The task is to pick, from 11 crystals of space group R3m, a crystal whose density is 5.86 g/cm³, within 0.10 g/cm³. The density is computed with PBE+D3(BJ) in VASP 6.6.1, one candidate after another. As a guide, the mean atomic mass of all candidates is listed here.

| candidate | mean atomic mass (u) |
|---|---|
| NbReSe2S2 | 83.53 |
| GaInAsP | 72.61 |
| ZnCdBrN | 67.93 |
| MgZnBrN | 45.90 |
| SnAs2P2I2 | 83.47 |
| InSbTe2S | 104.77 |
| VS2 | 38.35 |
| Ga2B3AsN4 | 30.28 |
| K4PbSeC | 64.94 |
| CdGe2SnTe2 | 105.26 |
| Hg2SbBr | 150.71 |

In crystals of space group R3m, the mean atomic mass and density have tended to move together in earlier results: a higher mean atomic mass mostly means a higher density. That guides the search. The first candidate is Hg2SbBr, with a density of 7.04 g/cm³. That is too high, so the next candidate should have a lower mean atomic mass: CdGe2SnTe2, with 105.26 u. It gives 5.81 g/cm³. That is within tolerance, so this crystal is the answer to the search.